This search concerns ScN (rock salt). We want the pressure at which its longitudinal speed of sound is 9.83 km/s, within 0.02 km/s. All runs use PET-OMAD-S in UPET. The available settings are 0, 1.5, 3 and 6 GPa. No other values can be used.

The first run is at 0 GPa. It gives 9.69 km/s.

The first setting was at the edge of the range. Its result is too low. The remaining settings all lie on one side of it. Next comes 3 GPa, which gives 9.83 km/s. The result is within the tolerance. The search is done.